We want the strain along [0001] under uniaxial stress that brings the uniaxial stress of SiSn2Pb (R3m) to 0.907 GPa. A deviation of up to 0.100 GPa is accepted. The runs use PBEsol, in CP2K. Only a fixed set of settings is allowed: -2, -1, +1 and +2 %.

Run one, at +1 %, returns 0.644 GPa. The current value is too low. It is known that more stretching needs more tensile stress. This points towards +2 %, which gives 1.272 GPa. No setting meets the target. The settings +1 % and +2 % are neighbours, and 0.907 GPa falls between their results. Both miss the tolerance. The nearer is +1 %, with 0.644 GPa. Linear interpolation puts the target at roughly +1.4 %.